For TiC (rock salt), we look for the uniaxial strain along z that brings the pressure to 1.8 GPa, to within 0.6 GPa, using PBEsol calculations in the unnamed code. For this, the options are -3, -2.5, -2, -1.5, -1, -0.5, +0.5, +1, +1.5, +2, +2.5 and +3 %, with nothing outside that list.

Run one is at +1.5 % and comes out at -3.8 GPa. The current value is too low. It is known that stretching a crystal lowers the pressure in it, so -1 % is the sensible next setting. It gives 2.8 GPa. Drawing a straight line through the last two results puts the target near -0.62 %. We run the nearest available setting, -0.5 %, and get 1.4 GPa. That is within tolerance of the target, so the search stops here after three runs.